Calculations with PET-OMat-S in UPET 0.3.1 serve to determine the biaxial strain in the (001) plane at which CaTiB4C4 (P4/m) reaches a mean nearest-neighbour distance of 1.712 Å, within 0.002 Å. The accessible settings are limited to -3, -2, -1 and 0 %, and no intermediate values can be run.

At 0 %, the first run gives 1.728 Å. It is known that stretching a crystal usually moves its atoms apart. With the current value too high, the search moves to -2 %, and the run returns 1.698 Å.

The last two runs, joined by a straight line, put the target near -1.1 %. -1 % is the closest available setting and gives 1.713 Å. Here the result falls within the tolerance, which concludes the search.